Tuning of H4SeCN2 (Pmc2_1) toward a target minimum direct gap by means of the pressure

Calculations with rVV10, performed in VASP 6.6.1, are used to find the pressure that brings the minimum direct gap of H4SeCN2 (Pmc2_1) to 2.51 eV within 0.01 eV. Runs are possible at 0, 1, 2 and 3 GPa only, and no other settings were considered.

The search is started at 3 GPa, which yields 2.47 eV.

With the first run placed at the extreme setting and its value too low, all remaining candidates lay on one side. Of these, 1 GPa was calculated next and yielded 2.55 eV.

Assuming a linear dependence between the last two points, the target would be reached at about 2.0 GPa. At 2 GPa, the nearest setting available, 2.51 eV is obtained.

The target value, 2.51 eV, is thus reached within the tolerance, and the search was stopped.

A complete list of the runs, arranged in the sequence in which they were carried out, is given in the table below.

| pressure (GPa) | minimum direct gap (eV) |
|---|---|
| 3 | 2.47 |
| 1 | 2.55 |
| 2 | 2.51 |